**Finding the biaxial strain in the (001) plane that gives Sr3HfTiO7 (I4mm) a chosen mean nearest-neighbour distance**

The question here is at which biaxial strain in the (001) plane the mean nearest-neighbour distance of Sr3HfTiO7 (I4mm) reaches 2.125 Å, within 0.001 Å. I answered it with SevenNet-l3i5+D3(BJ) calculations in SevenNet. We were limited to runs at -2.4, -1.2, 0, +1.2 and +2.4 %.

A first run is made at 0 %. It gives 2.135 Å. So far the result is too high. Since stretching a crystal usually moves its atoms apart, the next setting should be -2.4 %. The run with -2.4 % gives 2.125 Å. This result is within the tolerance of the target. The search ends here.